**The pressure at which Li5NCl2 (R-3m) attains a prescribed mean nearest-neighbour distance**

We search for the pressure that gives Li5NCl2 (R-3m) a mean nearest-neighbour distance of 2.1032 Å within 0.0060 Å. The mean nearest-neighbour distance is calculated with PBEsol in VASP 6.6.1. Only the settings 0, 3, 6 and 12 GPa are available for calculation.

The search starts at 0 GPa, which gives 2.1785 Å. The last result was too high. The relevant physical fact is that pressure usually brings the atoms closer together. Accordingly, 3 GPa was chosen next. This run gave 2.1357 Å. From a straight line through the last two results, the target lies at about 5.3 GPa. The next run is at 6 GPa and gives 2.1020 Å. With 2.1020 Å, the run at 6 GPa meets the target of 2.1032 Å. The search used three runs.